The question for SiGeO4 (C222_1) is at which strain along [001] under uniaxial stress its volume per atom reaches 14.92 Å³, within 0.02 Å³. We are answering it with PBEsol calculations in VASP. For now, the set of settings we can run is limited to -1, 0, +1 and +2 %.

First up is the run at 0 %, which gives 14.64 Å³. So far the result is too low. Since stretching a crystal usually gives it more volume, we moved to +2 % next, and that gave 14.91 Å³. That is within the tolerance, so the search ends here after two runs.